Calculations with PBE+D3(BJ), performed in VASP 6.6.1, are used to locate the pressure at which AuSbPBr (P3m1) has a density of 7.20 g/cm³, within 0.02 g/cm³. Within this study, a crystal can be computed at 0, 0.5, 1 and 2 GPa only.

The search begins at 0 GPa, where the result is 7.04 g/cm³.

It is well established that pressure raises the density. As the current result was too low, the setting 1 GPa was the sensible next choice, and it returned 7.20 g/cm³. That is close enough to the target of 7.20 g/cm³, so the search stops after two runs.